We determine, with HSE06@PBE in GPAW 26.7.0, the biaxial strain in the (100) plane at which SnSiO4 (Cmmm) attains a band gap of 3.809 eV to within 0.030 eV. The underlying crystal structures were obtained by relaxation with PBE. Calculations are available only at -1.6, -0.8, 0, +0.8 and +1.6 %.

At 0 %, the result is 3.661 eV. The result lies below the target. To find the direction, we calculate at -0.8 % and obtain 3.794 eV. This satisfies the tolerance, and the search is complete after two runs.